**Screening crystals of space group R3 by volume per atom**

The question was which of 9 crystals of space group R3 has a volume per atom of 11.97 Å³, within 0.30 Å³. The volume per atom had to be calculated with MACE-MPA-0+D3(BJ) in MACE for one candidate at a time. The mean atomic mass is already known for every candidate and is listed below:

```
candidate  mean atomic mass (u)
Cd2SiSnO6                    47
AlGa5N6                      38
ScAl3O6                      22
Al3GaS6                      34
Al3GaO6                      25
TiCd2SnO6                    49
AlIn3O6                      47
Al3GaSe6                     62
Ca2TiSnO6                    34
```

In earlier results for crystals of space group R3, the mean atomic masses and volumes per atom mostly rise together, a higher mean atomic mass going with a larger volume per atom. I used this when choosing among the candidates. Starting with AlGa5N6, I obtained a volume per atom of 11.26 Å³. That is too low, so I took a crystal with a higher mean atomic mass next: AlIn3O6, with a mean atomic mass of 47 u. It gave 11.68 Å³. The search can stop here, as this crystal matches the target value, 11.97 Å³.